### RuSe2 (Pnnm): adjusting share of Se replaced by I to reach a prescribed lattice parameter b

The aim is to find the share of Se replaced by I at which the lattice parameter b of RuSe2 (Pnnm) reaches 6.0246 Å, within 0.0080 Å. This is determined by a series of PBE calculations in Quantum ESPRESSO 7.5. Calculations are available only at the following settings: 0, 6.25, 12.5 and 25 %.

The first run, at 0 %, gives 6.0094 Å. The initial calculation was made at an extreme setting and produced a value below the target. This leaves only settings on one side, and the search proceeds to 6.25 %, for which the result is 6.0509 Å. The adjacent settings 0 % and 6.25 % enclose the target of 6.0246 Å between their results, and no further setting lies between them. Neither result is within the tolerance. The closest result is that of 0 %, 6.0094 Å, and a straight line between the two reaches the target near 2.3 %.